## Finding a crystal of the desired effective electron mass among crystals of three elements

The question was which of 10 crystals of three elements had an effective electron mass of 0.415 mₑ, within 0.010 mₑ. The effective electron mass was calculated with AM05 in Quantum ESPRESSO 7.5, one candidate at a time. Relaxation of the crystal structures had been carried out earlier, with PBEsol.

Values of the band gap, known for each candidate from earlier work, are given in the table below.

| candidate | structure | band gap (eV) |
|---|---|---|
| MgCd4Te5 | R3m | 0.941 |
| Zn4TeS3 | P3m1 | 0.305 |
| Si3GeO8 | C2 | 4.844 |
| NaBCl4 | Cmcm | 5.626 |
| Zn5Te4Se | R3m | 0.732 |
| NaLi5P2 | P3m1 | 0.864 |
| NaBBr4 | Cmcm | 4.340 |
| AlInS3 | P6_3/mmc | 1.129 |
| PbClF | P4/nmm | 3.421 |
| Mg4TeS3 | P3m1 | 1.448 |

Earlier results for crystals of three elements had shown that those with a larger band gap mostly had a larger effective electron mass, and this guided the choice.

The first crystal calculated was Zn5Te4Se. Its effective electron mass came out at 0.105 mₑ. The result fell short of the target, and a candidate with a larger band gap was chosen, Si3GeO8 at 4.844 eV. This gave 0.608 mₑ. A linear estimate from the last two results placed the target near a band gap of 3.266 eV. The closest remaining candidate was PbClF, with 3.421 eV, which gave 0.424 mₑ. It was thus the crystal that had been looked for, with a result matching the target of 0.415 mₑ.